## Tuning the change in volume per atom of Si (diamond) by pressure

For Si (diamond), the pressure is sought that gives a change in volume per atom of -5.266 % to within 0.200 %. Each setting is evaluated with r2SCAN+rVV10 in VASP 6.6.1. Calculations are available only at 2, 4, 6 and 8 GPa, so the question can be answered only for these settings.

Starting at 2 GPa, the calculation returns -1.921 %.
Because the opening run at the extreme end of the range already produced a value above the target, the search could move in one direction only. At 6 GPa the result was -5.270 %.
The result is close enough to the target value of -5.266 %, so the search ends after two runs.